The pressure that gives ZnHgS2 (P3m1) a chosen density

The target is a density of 6.14 g/cm³ for ZnHgS2 (P3m1), with a tolerance of 0.01 g/cm³. The setting varied is the pressure. Each run uses r2SCAN in VASP 6.6.1. Runs were possible only at the settings 0, 1, 2 and 3 GPa.

At 2 GPa, the calculation yields 6.22 g/cm³.

The result so far is too high. It is known that pressure raises the density. The next run therefore uses 1 GPa. It gives 6.14 g/cm³. This value meets the target of 6.14 g/cm³ within the tolerance. The search is complete.